**Finding the pressure that gives LiF (rock salt) the wanted mean nearest-neighbour distance**

At which pressure does the mean nearest-neighbour distance of LiF (rock salt) come to 1.9423 Å, within 0.0070 Å? Calculations with LDA in SIESTA 5.4.2 answer this. Runs can only be set up at the following settings: 0, 5, 10 and 20 GPa.

At 0 GPa, the first run gives 1.9627 Å. So far the result is too high, and it is known that pressure usually brings the atoms closer together. The search therefore continues with 10 GPa and obtains 1.9014 Å. A straight line through the last two runs reaches the target at about 3.3 GPa. The nearest available setting is 5 GPa, which gives 1.9284 Å. No setting meets the tolerance. The target of 1.9423 Å lies between the results for 0 GPa and 5 GPa, two neighbouring settings, but neither is close enough. The closer one is 5 GPa, with 1.9284 Å. A straight line between the two results reaches 1.9423 Å at about 3.0 GPa.

In the table that follows, the runs described above are given in the same order as they were run.

| pressure (GPa) | mean nearest-neighbour distance (Å) |
|---|---|
| 0 | 1.9627 |
| 10 | 1.9014 |
| 5 | 1.9284 |